### Controlling the uniaxial stress of ErZn (CsCl type) with the strain along [110] under uniaxial stress

The task is to find the strain along [110] under uniaxial stress that gives ErZn (CsCl type) a uniaxial stress of -1.77 GPa within 0.20 GPa. Each run is a PBEsol calculation in VASP. Calculations can only be done at -2, -1, +1 and +2 %.

I started at +1 %, which gives 0.94 GPa. So far the value is too high. The next setting follows from the fact that more stretching needs more tensile stress, which points to -1 %. Its result is -0.89 GPa. Drawing a straight line through the last two results gives roughly -2.0 %. The next run is at -2 %, the nearest available setting, and gives -1.90 GPa. That meets the target within the tolerance, and the search ends there.